Step by step: reaching a chosen in-plane stress in W2MoS6 (P3m1) by changing the biaxial strain in the (0001) plane

Using r2SCAN+D3(BJ) in the unnamed plane-wave code, we calculate the in-plane stress of W2MoS6 (P3m1) at several settings of the biaxial strain in the (0001) plane, looking for the one that gives 8.117 GPa within 0.900 GPa. Runs are available at -3, -1.5, +1.5 and +3 % and at no other settings.

The first run, at −3 %, gives −10.138 GPa. The value so far is too low. We know that more stretching needs more tensile stress, so the next setting to try is −1.5 %. It gives −4.809 GPa.

The straight line through our last two points crosses the target near +2.1 %. Running at +1.5 %, the closest setting, gives 4.342 GPa. A straight line through the last two runs reaches the target at about +2.7 %. The nearest available setting is +3 %, which gives 8.263 GPa. This lies within the tolerance, so we are done.